The question considered here is at which share of Cu replaced by Ag the lattice parameter b of Mg3Cu5 (C222) reaches 8.650 Å, to within 0.030 Å. It is answered by calculations with PBEsol in SIESTA 5.4.2. The available settings are restricted to 0, 40, 60, 80 and 100 %, and no intermediate values can be computed.

At 100 %, the starting point, the result is 8.712 Å. The next run uses 60 % and gives 8.556 Å. It was chosen because the first run, at a setting at one end of the range, had given a value that was too high, which left only settings on one side. A linear estimate from the last two results places the target near 84 %. The run is therefore made at 80 %, the closest setting available, and yields 8.638 Å. This result agrees with the target of 8.650 Å within the tolerance, and the search ends after three runs.

All runs discussed in this entry are summarised in the table below, in chronological order.

```
share replaced (%)  b (Å)
100                 8.712
60                  8.556
80                  8.638
```